The task is to find which of 11 point defects in crystals that contain phosphorus has a change in volume per atom of 1.030 %, to within 0.100 %. Calculations with PBE in the unnamed plane-wave code give the change in volume per atom of one candidate at a time. Previous calculations fix the distance to the site's neighbours of every candidate. The table below gathers these results.

```
candidate   crystal structure                                                              defect  mean distance to neighbours (Å)
Ga5InAsP5                P3m1                                                              20% Ti                             2.47
Nb4AsP3                    Cc                                           S-doped, cell of 32 atoms                             2.56
In5As3P2                 Imm2                                          Hg-doped, cell of 30 atoms                             2.64
Al2PN                    C222  O-doped, +0.8% biaxial strain in the (110) plane, cell of 32 atoms                             2.07
Al7As5P2                  R3m                                          Hg-doped, cell of 56 atoms                             2.63
Ta2AsP                   Imm2                                          Zr-doped, cell of 36 atoms                             2.63
Ga2InAs2P                P3m1                                          Zn-doped, cell of 24 atoms                             2.43
Ga4SbAsP2                Amm2                                          Si-doped, cell of 32 atoms                             2.44
LiMgP                   P-62m                                                            16.7% Te                             2.90
Zn2CdSb2P4              P-42m                                          Cu-doped, cell of 36 atoms                             2.55
AlGa4In3P8                 Pm                                          Zn-doped, cell of 32 atoms                             2.40
```

For point defects in crystals that contain phosphorus, earlier results link a larger distance to the site's neighbours to a larger change in volume per atom in most cases, and the search relies on this link.

We begin with Zn-doped AlGa4In3P8 and obtain -0.244 %.

The result falls short of the target. We turn to a crystal with a larger distance to the site's neighbours, Ga5InAsP5 with 20% Ti with 2.47 Å, and obtain 1.034 %.

This meets the target of 1.030 %, so this crystal is the one sought.